This search goes through 11 germanium-doped crystals looking for a substitution energy of 1.99 eV (tolerance 0.20 eV). Each candidate is calculated on its own, using HSE06 in the unnamed code.

From earlier calculations we already know the change in volume per atom for every candidate. Here they are:

| candidate | crystal structure | defect | change in volume (%) |
|---|---|---|---|
| Nb3Sn | Pm-3n | Ge-doped, cell of 32 atoms | −1.08 |
| SiC | P3m1 | Ge-doped, cell of 70 atoms | 2.30 |
| ZrSiO4 | I4_1/amd | Ge-doped, cell of 36 atoms | 1.29 |
| AlPt | P2_13 | Ge-doped, cell of 32 atoms | 0.32 |
| Ti8C5 | R-3m | Ge-doped, cell of 26 atoms | 4.53 |
| SrSnO3 | Imma | Ge-doped, cell of 30 atoms | −2.73 |
| In8As5N3 | I-4m2 | Ge-doped, cell of 32 atoms | 0.08 |
| LiTaO3 | R3c | Ge-doped, cell of 40 atoms | 4.80 |
| AlPt3 | Cu3Au type | Ge-doped, cell of 32 atoms | 0.35 |
| LaAsO4 | I4_1/a | Ge-doped, cell of 24 atoms | 0.81 |
| TiAlCu2 | Heusler | Ge-doped, cell of 32 atoms | −0.07 |

Earlier results for germanium-doped crystals show that those with a larger change in volume per atom mostly have a higher substitution energy, which helps pick the next candidate.

The first run is Ge-doped TiAlCu2, giving 0.74 eV. Below target. Next is Ge-doped LaAsO4, with a larger change in volume per atom (0.81 %). Result: 2.00 eV. So this crystal is the one the search was after. Done after two runs.